Finding the biaxial strain in the (010) plane at which OsAs2 (Pnnm) has the required volume per atom

This section looks for the biaxial strain in the (010) plane at which the volume per atom of OsAs2 (Pnnm) is 17.129 Å³, within 0.020 Å³. All runs use PBEsol in VASP. Calculations can be carried out only at the following settings: 0, +0.5, +1 and +1.5 %.

At 0 %, the first run gives 16.868 Å³.

At this stage the value is too low. Given that stretching a crystal usually gives it more volume, +0.5 % is the setting to try next, and it gives 17.004 Å³.

A straight line through the last two runs reaches the target at about +0.96 %. The nearest available setting is +1 %, which gives 17.141 Å³.

That result lies within the tolerance, so the search stops here after three runs.